# Picking a crystal by estimated Vickers hardness from among crystals of space group Cm

Let's find a crystal among 11 crystals of space group Cm whose estimated Vickers hardness is 4.03 GPa, within 0.06 GPa. We run tblite with GFN1-xTB on one candidate at a time. We start from what earlier calculations tell us about the volume per atom of each candidate:

```
candidate      volume per atom (Å³)
In2AsP                       27.252
In5AsP4                      26.863
Al3AsP2                      21.423
Al5Ga2As6P                   22.198
Al2Ga2InAs2P3                22.711
Al5Ga3As4P4                  23.446
Si7Ge4Sn3                    24.485
Si2Ge3Sn                     24.479
Al2AsP                       21.465
AlGa6Sb2As5                  24.962
Ga2AsP                       23.176
```

Among crystals of space group Cm, earlier results show that a larger volume per atom mostly comes with a lower estimated Vickers hardness. This guides which candidate we try next.

First up is In5AsP4, with an estimated Vickers hardness of 3.48 GPa.

With the value below the target, AlGa6Sb2As5 is tried next for its smaller volume per atom of 24.962 Å³. The result is 4.02 GPa.

This result is close enough to 4.03 GPa, which makes it the crystal we were after.